### Selecting from crystals that contain hydrogen by volume per atom

From a set of 9 crystals that contain hydrogen, a crystal with a volume per atom of 13.07 Å³, within 0.30 Å³, is to be found. For this, PBE calculations in VASP are carried out on one candidate after another.

The mean atomic mass is already known for each candidate and is listed in the following table.

```
candidate         mean atomic mass (u)
Tl2H (R3m)                      136.59
Zr3SbH (Pm-3m)                   79.29
In2TeH2 (I4/mmm)                 71.85
Sb2P3H (P6/mmm)                  56.24
SbH (rock salt)                  61.38
Zr4H (Pm-3m)                     73.18
NaBe5H (Cm)                       9.87
Li3HS (Pm-3m)                    10.78
CoTeH (P6_3/mmc)                 62.51
```

For crystals that contain hydrogen, the volume per atom is mostly larger where the mean atomic mass is higher, according to earlier results. This relation informs the selection.

Beginning with Sb2P3H, the calculation yields a volume per atom of 20.48 Å³.

Since the value exceeds the target, the next candidate should have a lower mean atomic mass. The calculation for NaBe5H, whose mean atomic mass is 9.87 u, gives 12.88 Å³.

The crystal thus meets the target of 13.07 Å³, and the search concludes.